Among 13 crystals that contain arsenic, we look for one with a minimum direct gap of 0.516 eV within 0.080 eV. PBEsol0 calculations in PySCF 2.15.1 handle one candidate after the other. A prior relaxation with PBE provides the crystal structures for these calculations. We already know the mean atomic mass of every candidate, as the following table shows.

```json
[
  {"candidate": "GaAs (zinc blende)", "mean atomic mass (u)": 72},
  {"candidate": "Al2AsP (P-4m2)", "mean atomic mass (u)": 40},
  {"candidate": "Al3As2P (Imm2)", "mean atomic mass (u)": 44},
  {"candidate": "Al3SbAsP (P3m1)", "mean atomic mass (u)": 51},
  {"candidate": "AlGaInAs3 (P3m1)", "mean atomic mass (u)": 73},
  {"candidate": "Al3InAs4 (Amm2)", "mean atomic mass (u)": 62},
  {"candidate": "Ga2AsP (P-4m2)", "mean atomic mass (u)": 61},
  {"candidate": "Al4SbAs3 (R3m)", "mean atomic mass (u)": 57},
  {"candidate": "In4SbAsP2 (Pmm2)", "mean atomic mass (u)": 90},
  {"candidate": "AlAs (zinc blende)", "mean atomic mass (u)": 51},
  {"candidate": "Al3BiAs2 (P3m1)", "mean atomic mass (u)": 73},
  {"candidate": "AlAs (wurtzite)", "mean atomic mass (u)": 51},
  {"candidate": "Al4As3P (Amm2)", "mean atomic mass (u)": 45}
]
```

This trend holds for crystals that contain arsenic in earlier results: as the mean atomic mass gets higher, the minimum direct gap mostly gets smaller. It guides which candidate comes next. AlAs (wurtzite) comes first and gives a minimum direct gap of 3.039 eV. Too high, so we choose In4SbAsP2, whose mean atomic mass is higher at 90 u. Its result is 0.498 eV. This crystal meets the target, and the search ends.